Among 15 crystals of space group Amm2 that contain sulfur, we look for one whose density comes to 3.605 g/cm³, allowing 0.200 g/cm³ either way. We calculate the density with PBEsol in GPAW, one crystal at a time. To guide the search, we can use the mean atomic mass, which is known for all candidates. Here it is:

```
candidate    mean atomic mass (u)
Mg2Zn2TeS3                   50.4
Cd3PbS4                      84.1
CuBiS2                       84.2
Na2LiS3                      24.8
Cu3SbS4                      55.1
Li5PS4Cl2                    22.1
AuBiS2                      117.5
AgBiS2                       95.2
Mg2ZnCdSeS3                  50.2
Zn3CdS4                      54.6
Ag5PS4Cl2                    64.1
Na4Au2CS                     66.2
BaTiS3                       56.3
TiSnPb2S6                    77.3
Zn4Te2SeS                    78.5
```

Let us use what is already known about crystals of space group Amm2 that contain sulfur. For these crystals, earlier results show that a higher mean atomic mass mostly comes with a higher density, and this helps us decide which candidate to try.

1. We begin the search with Zn3CdS4. The result is 4.204 g/cm³.
2. To bring the value down, a crystal with a lower mean atomic mass is needed. Mg2ZnCdSeS3, with a mean atomic mass of 50.2 u, gives 3.630 g/cm³.

This matches the target of 3.605 g/cm³, so this crystal is the one we were looking for. The search took two runs.